# Screening crystals of space group P-4m2 for a target elastic constant C11

Among 10 crystals of space group P-4m2, one with an elastic constant C11 of 101 GPa (within 6 GPa) is sought. Candidates are calculated one after the other with PET-OMat-S in UPET 0.3.1.

The following table lists the previously calculated mean nearest-neighbour distance of each candidate.

| candidate | mean nearest-neighbour distance (Å) |
|---|---|
| Hf2AgSb3 | 2.9310 |
| CaCdO2 | 2.2472 |
| MnFeNi4Pt2 | 2.5892 |
| AlGa2InSb4 | 2.7231 |
| HfGe2Sn | 2.6722 |
| CsVCuN2 | 2.2185 |
| In3AsP2 | 2.6032 |
| Ti4Ni3P8 | 2.3782 |
| Mn3Co3Si2 | 2.4853 |
| Y4MnFe3Si4 | 2.5469 |

For crystals of space group P-4m2, earlier results show that a larger mean nearest-neighbour distance mostly goes with a lower elastic constant C11. This was used to guide the choice. Starting with HfGe2Sn, a value of 66 GPa is found. As the result is below the target, Y4MnFe3Si4 was chosen next for its smaller mean nearest-neighbour distance (2.5469 Å). This gives 168 GPa. A straight line through the last two results puts the target at a mean nearest-neighbour distance of about 2.6292 Å. Of the remaining candidates, In3AsP2 comes nearest (2.6032 Å), and it gives 100 GPa. This is therefore the crystal that was being looked for, with the target of 101 GPa met within tolerance.